## Finding the pressure that gives GePb3S4 (P4/mmm) a chosen band gap

This search looks for the pressure that gives GePb3S4 (P4/mmm) a band gap of 0.29 eV. The tolerance is 0.01 eV. Each run uses r2SCAN in VASP. Only 0, 1, 2 and 3 GPa can be used. Other settings are not available for runs.

The opening run uses 0 GPa. It yields 0.42 eV. The first run used the setting at one end of the range. Its value was too high. Only settings on one side remain. The next run uses 1 GPa. It gives 0.36 eV. The last two runs suggest, on a straight line, a setting of about 2.2 GPa. The nearest available one is 2 GPa. At 2 GPa, the value is 0.29 eV. The result meets the target of 0.29 eV within the tolerance. The search stops after three runs.